Search for a target density of states near the Fermi level among crystals of space group P6_3/mmc

Calculations with HSE06 in the unnamed code, made for one candidate at a time, are used to identify which of 11 crystals of space group P6_3/mmc has a density of states near the Fermi level of 0.299 states/eV per atom, within 0.020 states/eV per atom.

The following table lists the mean nearest-neighbour distance of each candidate, known from earlier calculations.

```
candidate,mean nearest-neighbour distance (Å)
IrRu3,2.6364
Zr2GaC,2.4640
MoN,2.1376
Ti2S,2.4531
Ti2GeC,2.2623
Cu3Ir,2.5995
Ru3Ge,2.6105
V2AlN,2.1546
Os3Ge,2.6283
Cu3Pd,2.6010
Cr3Ge,2.4151
```

Previous results show a trend within crystals of space group P6_3/mmc: a larger mean nearest-neighbour distance mostly goes with a higher density of states near the Fermi level. The search uses this to choose. For the first candidate, IrRu3, the density of states near the Fermi level comes out as 0.677 states/eV per atom. Since the result exceeds the target, the next candidate is Cr3Ge, with a smaller mean nearest-neighbour distance of 2.4151 Å. Its result is 0.458 states/eV per atom. A straight line through the last two results places the target at a mean nearest-neighbour distance of about 2.2544 Å. Of the remaining candidates, Ti2GeC comes closest (2.2623 Å), and it gives 0.286 states/eV per atom. Since its value falls within the tolerance, this crystal is the one sought.